This section follows a search for the biaxial strain in the (001) plane at which the band gap of AlIn3As2P2 (Cm) equals 1.094 eV within 0.020 eV, using HSE06@PBE in GPAW. These calculations start from structures relaxed with PBEsol, not with the method used for the properties themselves. The calculations can only be run at the following settings: -2, -1, 0, +1 and +2 %.

At +1 %, the starting point, the result is 1.228 eV. Too high, then. To learn which way to go, a second run is made at -1 %, and it gives 1.384 eV. The linear estimate from the last two runs is about +2.7 %. The nearest available setting is +2 %, and there the value is 1.081 eV. This result is close enough to the target of 1.094 eV, and the search stops after three runs.

For reference, the runs described in this section are gathered below, listed in the order in which they were performed.

```
strain (%)  band gap (eV)
1                   1.228
-1                  1.384
2                   1.081
```